The aim here is to find the number of layers at which GeO (P4/nmm) has an electron affinity of 3.32 eV, within 0.03 eV. The electron affinity was calculated with HSE06@PBE in GPAW 26.7.0. The crystal structures used here had been relaxed beforehand with r2SCAN+rVV10. Only the settings 1, 2, 3 and 5 layers are accessible in these calculations.

A first run at 5 layers gives 3.59 eV. Because the first run was made at an extreme setting and its value came out too high, the search can move in one direction only. With 2 layers, the result is 3.21 eV. The values at 2 layers and 5 layers lie on either side of the target, so we tried 3 layers, which lies between them, and obtained 3.34 eV. The result falls within the tolerance, which completes the search after three runs.